At which share of Zn replaced by Hg does the band gap of ZnSe (wurtzite) reach 0.836 eV, within 0.100 eV? This is answered by calculations with HSE06 in the unnamed plane-wave code. Only the settings 0, 25, 50 and 75 % can be computed.

At 25 %, the starting point, the result is 1.471 eV. The result exceeds the target, but from one run alone the direction of change is unknown. A second run at 0 % gives 2.377 eV. The last two results, joined by a straight line, meet the target at about 43 %. At 50 %, the available setting closest to this, the result is 0.900 eV. This meets the target of 0.836 eV within the tolerance. The search is complete.